Looking for the share of Hf replaced by Zr that gives HfSi2 (Cmcm) a lattice parameter c of 7.5865 Å (within 0.0070 Å). Using r2SCAN in the unnamed plane-wave code. We can compute at 0, 25, 50, 75 and 100 % and at no other settings.

Run 1, at 75 %, gives 7.6202 Å.

Too high. Probe at 50 % to find the direction. It gives 7.5870 Å.

The result is within the tolerance. The search is finished after two runs.